### Search over share of C replaced by Si for a set volume per atom of C (diamond)

The question is which share of C replaced by Si brings the volume per atom of C (diamond) to 5.718 Å³, within 0.700 Å³. Calculations with PBE in Quantum ESPRESSO 7.5 answer it. The available settings are 0, 37.5, 50, 87.5 and 100 %. No others can be run.

First setting: 87.5 %. Result: 17.518 Å³. The value exceeds the target. One run cannot show which way to go. A second run at 50 % gives 10.498 Å³.

A straight line through the last two results points to roughly 24 %. The next run uses 37.5 %, the nearest setting. It yields 9.271 Å³. A straight line through the last two runs reaches the target near 1 %. The nearest available setting is 0 %. It gives 5.695 Å³. This matches the target within the tolerance. The search ends here.